# Density of Na2Te (antifluorite) as a function of pressure

The target is a density of 3.815 g/cm³ for Na2Te (antifluorite), with a tolerance of 0.030 g/cm³. The setting varied is pressure, and each point is calculated with LDA in SIESTA. Only 0, 1.5, 3, 4.5 and 6 GPa can be used as settings for the runs.

Starting from 0 GPa gives 3.187 g/cm³. Because pressure raises the density, a value that is too low points to 3 GPa as the next setting. That run gives 3.533 g/cm³. By a linear estimate, the target lies at about 5.4 GPa. The next run uses 6 GPa, the nearest available, and gives 3.804 g/cm³. That matches the target of 3.815 g/cm³ within the tolerance, and the search stops here.